For GeC (P3m1), which biaxial strain in the (0001) plane gives a mean nearest-neighbour distance of 1.951 Å, within 0.003 Å? I find out by running PBEsol calculations in the unnamed code. Keep in mind that the calculations cover just -4.5, -3, -1.5 and 0 %. Values in between were not computed.

My first run, at 0 %, gives 1.975 Å. The value so far is too high. Since stretching a crystal usually moves its atoms apart, I know which side to search on, and I try −1.5 % next. It gives 1.953 Å. This is within the tolerance of the target, so I stop here after two runs.